For CaMg2CdSe4 (Cm), the biaxial strain in the (001) plane giving a band gap of 2.791 eV, within 0.010 eV, is located through HSE06@PBE calculations in GPAW 26.7.0. The calculations used structures previously relaxed with r2SCAN. Permitted settings for the runs are 0, +1, +2 and +3 %. Intermediate values are not available.

Starting at +2 % gives 2.657 eV. Below target, direction unknown. Next run at 0 %: 2.790 eV. The result lies within the tolerance, and no further runs are needed.